HfGeO4 (P-42_1m): the biaxial strain in the (001) plane is sought at which the effective hole mass equals 1.887 mₑ within 0.006 mₑ. Runs use revTPSS in VASP 6.6.1. Runs are available only at -1.2, 0, +1.2 and +2.4 %.

Starting at 0 %, the calculation gives 1.844 mₑ. This is below the target. To find which way to go, a second run follows at +2.4 %. It gives 1.947 mₑ.

From a straight line through the two latest results, the target is expected near +1.0 %. At +1.2 %, the nearest setting available, the result is 1.887 mₑ. This meets the target of 1.887 mₑ within tolerance, so no further runs are needed.